It is to be found which of 11 crystals of space group I4_1/a reaches a band gap of 4.40 eV to within 0.10 eV. For this, PBEsol calculations in GPAW are run on one candidate at a time.

The following table lists the mean nearest-neighbour distance of the candidates, taken from earlier calculations.

| candidate | mean nearest-neighbour distance (Å) |
|---|---|
| BiAsO4 | 1.840 |
| HfTiO4 | 1.896 |
| ZnAg2O4 | 2.003 |
| VInO4 | 1.814 |
| CaSeO4 | 1.793 |
| KBrO4 | 1.850 |
| NaAlH4 | 1.760 |
| TaBiO4 | 1.973 |
| CaMoS4 | 2.311 |
| BaMoS4 | 2.353 |
| SrMoO4 | 1.900 |

In choosing candidates, use is made of earlier results for crystals of space group I4_1/a, in which a smaller band gap was mostly found where the mean nearest-neighbour distance was larger.

A first calculation was made for BiAsO4, giving 2.77 eV.

The value is too low. The search moves to a smaller mean nearest-neighbour distance. For NaAlH4, with 1.760 Å, the result is 4.34 eV.

Since this crystal meets the target, it is taken as the result of the search, which required two runs.